This section describes a search among 12 crystals that contain titanium for a maximum zone-centre phonon frequency without LO shift of 346.29 cm⁻¹ (tolerance 20.00 cm⁻¹). Candidates were calculated sequentially with PET-OMat-S in UPET 0.3.1.

For reference, the values of mean nearest-neighbour distance obtained in earlier calculations are summarised below for all candidates.

```
candidate          mean nearest-neighbour distance (Å)
ZrTiSi3Ge (C2)                                    2.63
TiMn2MoO6 (R3)                                    2.01
TiNbS4 (P2_1/c)                                   2.41
TiCu2AgW (I4mm)                                   2.71
HfTiC (R3m)                                       2.18
TiRu2WN2 (P4mm)                                   2.04
TiTa2Mo3 (P4/mmm)                                 2.78
TiSiC2 (Cm)                                       1.93
TiNbV2O8 (Cmmm)                                   1.98
TiNbAl2Rh4 (Pmm2)                                 2.60
Ti3MoSi4 (Pm)                                     2.48
HfTi2TaSi4 (Pmm2)                                 2.61
```

Earlier results for crystals that contain titanium show that those with a larger mean nearest-neighbour distance mostly have a lower maximum zone-centre phonon frequency without LO shift, and this trend was used to guide the choice of candidates.

1. Starting with TiRu2WN2, the calculated maximum zone-centre phonon frequency without LO shift is 636.25 cm⁻¹.
2. As the result exceeds the target, we turned to Ti3MoSi4, whose mean nearest-neighbour distance is larger (2.48 Å). The calculated value is 445.89 cm⁻¹.
3. A linear estimate from the two most recent results places the target near a mean nearest-neighbour distance of 2.71 Å. The nearest remaining candidate is TiCu2AgW, with 2.71 Å, which yields 231.14 cm⁻¹.
4. A straight line through the last two results puts the target at a mean nearest-neighbour distance of about 2.59 Å. Of the remaining candidates, TiNbAl2Rh4 comes closest (2.60 Å), and it gives 354.44 cm⁻¹.

This crystal meets the requirement, and no further candidates were examined.